Goal: find among 15 crystals of the CsCl type a crystal whose lattice parameter a is 3.13 Å, within 0.03 Å. Each candidate was calculated separately with optB88-vdW in SIESTA.

The candidates and their already known mean atomic masses were as follows.

| candidate | mean atomic mass (u) |
|---|---|
| HfZn | 121.9 |
| AlPt | 111.0 |
| GaCo | 64.3 |
| PtRu | 148.1 |
| AlIr | 109.6 |
| OsSi | 109.2 |
| AlCo | 43.0 |
| TiPt | 121.5 |
| ZnNi | 62.0 |
| BeNi | 33.9 |
| LuMg | 99.6 |
| AlRh | 64.9 |
| FeSi | 42.0 |
| VMo | 73.4 |
| LuZn | 120.2 |

Earlier results for crystals of the CsCl type showed that those with a higher mean atomic mass mostly have a larger lattice parameter a. This guided the choice of candidates. The first candidate was OsSi, and its lattice parameter a came out as 2.98 Å. This was too low, so a crystal with a higher mean atomic mass came next: HfZn, whose mean atomic mass is 121.9 u. It gave 3.28 Å. A linear estimate gave about 115.6 u for the mean atomic mass. The closest candidate left was AlPt, with 111.0 u, and it came out at 3.11 Å. So this was the crystal in question, found after three runs.